This search looks for the pressure that gives Cs2LiYCl6 (Fm-3m) a band gap of 4.67 eV, within 0.01 eV. All runs use LDA (VWN) in FLEUR. The crystal structures were relaxed beforehand with PBE. The choice is limited to 0, 1.5, 3 and 6 GPa. Runs at other settings are not possible.

The search starts at 0 GPa, which gives 4.75 eV.

Run one was at an extreme setting. The value was above the target. Only one direction is left to search. 1.5 GPa was tried next. Result: 4.71 eV.

A straight line through the last two runs reaches the target at about 3.0 GPa. The nearest available setting is 3 GPa. It gives 4.67 eV.

This is close enough. The search is complete after three runs.